Screening of crystals of space group Pm for a target density

We sought, among 17 crystals of space group Pm, a crystal with a density of 11.46 g/cm³, within 0.30 g/cm³. The density was calculated for one candidate at a time with PBE in GPAW.

The following table gives the known mean atomic mass for every candidate.

| candidate | mean atomic mass (u) |
|---|---|
| Zn2Pb2Se3S | 101.77 |
| Li2Al2SeS3 | 30.37 |
| HfSiGe2 | 87.96 |
| TaNbN2 | 75.47 |
| TaNbMo2As4 | 95.68 |
| Ag2AuSn | 132.85 |
| NiPdSiGe | 66.46 |
| HfNb3Si3Ge | 76.76 |
| TiV2WO8 | 38.47 |
| V2Pd2Si3Ge | 58.95 |
| Cd5HgTe2SeS3 | 99.42 |
| Si7Sn | 39.41 |
| KLaAl2As2 | 63.64 |
| Mg2Zn2SeS3 | 44.32 |
| ZrHfCoP | 89.91 |
| Al4AsP2N | 32.35 |
| In4As2PN | 81.76 |

Among crystals of space group Pm, a higher mean atomic mass has in earlier results mostly gone with a higher density. The selection of candidates was guided accordingly.

The first candidate is NiPdSiGe, for which the density comes out at 7.67 g/cm³. This is too low, so a crystal with a higher mean atomic mass was chosen next: Zn2Pb2Se3S, with a mean atomic mass of 101.77 u. It gives 6.59 g/cm³. The result for Zn2Pb2Se3S moved away from the target, contrary to the rule of thumb, so the mean atomic mass is evidently not the only factor. Being below the target, this result points to a higher mean atomic mass. Ag2AuSn, with 132.85 u, was therefore calculated next and gives 11.33 g/cm³. The search thus ends with this crystal, whose value agrees with the target of 11.46 g/cm³ within the tolerance.